# Search among films that contain silicon for a given work function

Target for this search: a work function of 4.338 eV, within 0.050 eV, among 12 films that contain silicon. The candidates are calculated one by one with r2SCAN+D3(BJ) in the unnamed code.

The candidates and their mean nearest-neighbour distance, as obtained in earlier calculations, are as follows.

| candidate | crystal structure | film | mean nearest-neighbour distance (Å) |
|---|---|---|---|
| W2MoSi6(001) | C222 | 13.2 Å | 2.491 |
| Zr2SiGe(100) | Pmn2_1 | 11.5 Å | 2.596 |
| WSi2(0001) | P6_422 | 11.1 Å | 2.490 |
| Sc2CdCu3Si3(10-10) | – | 11 Å, Cd at the surface | 2.526 |
| MoSi2(11-20) | P6_222 | 6.1 Å | 2.504 |
| ZrTiSi2(010) | Pmn2_1 | 20.1 Å | 2.507 |
| MgSc2Cu3Si3(10-10) | – | 11 Å, Mg at the surface | 2.529 |
| Zr3Si(100) | P4_2/n | 10.9 Å | 2.741 |
| ScCuSi(10-10) | – | 11 Å, Sc at the surface | 2.534 |
| VSi2(0001) | P6_422 | 4.2 Å | 2.450 |
| TaSi2(001) | – | 8 Å, Si at the surface | 2.535 |
| TaSiGe(001) | – | 8 Å, Ge at the surface | 2.645 |

Previous results for films that contain silicon point to an opposing tendency, namely that a larger mean nearest-neighbour distance mostly accompanies a smaller work function. This informs the choice.

Starting with Zr3Si(100), the result was 3.483 eV. The value lies below the target. The next calculation was for TaSiGe(001), which has a smaller mean nearest-neighbour distance (2.645 Å), and the result was 4.182 eV. Drawing a straight line through the previous two results pointed to a mean nearest-neighbour distance of about 2.624 Å. Among those left, Zr2SiGe(100) (2.596 Å) was closest. Its result was 3.482 eV. The result for Zr2SiGe(100) moved away from the target, contrary to the rule of thumb. The mean nearest-neighbour distance is evidently not the sole factor. The search continues. As the value is too low, the search moved to a smaller mean nearest-neighbour distance, choosing W2MoSi6(001) (2.491 Å). The calculation gave 4.190 eV. The straight line through the two latest results met the target at a mean nearest-neighbour distance of about 2.469 Å, and VSi2(0001), at 2.450 Å, was the nearest candidate left. It gave 4.339 eV. This identifies the crystal in question, and no further candidates were examined.